Goal: a maximum gap near the Fermi level of 1.676 eV (within 0.030 eV) for BP (wurtzite), reached by changing the share of B replaced by Sn. Calculations were done with HLE17 in VASP 6.6.1. The structures used here had been relaxed beforehand with r2SCAN. The possible settings were 0, 2.78, 4.17 and 6.25 %, and runs were restricted to these.

A first run was made at 0 % and gave 2.203 eV. After the first run at the end of the range gave too high a value, the only settings left were on one side of it. We ran 2.78 % next. The result was 1.976 eV. A linear estimate from the last two runs gave about 6.5 %. At 6.25 %, the nearest available setting, the result was 1.573 eV. The target was bracketed by 2.78 % and 6.25 %. We ran 4.17 % next, between the two, and obtained 1.682 eV. The value was within the tolerance, so we stopped after four runs.